A search was made for the biaxial strain in the (001) plane that brought the density of NaYBi6 (P4/mmm) to 9.781 g/cm³, within 0.007 g/cm³, using calculations with PET-OMAD-S in UPET. Only the settings -3, -2, -1 and 0 % were accessible to the calculations.

The initial setting was -2 %, for which 9.833 g/cm³ was obtained. The current value was too high, and because stretching a crystal usually lowers its density, the search turned to the side this implied. At -1 % the result was 9.785 g/cm³. This value satisfied the tolerance set for the target, and the search finished after two runs in total.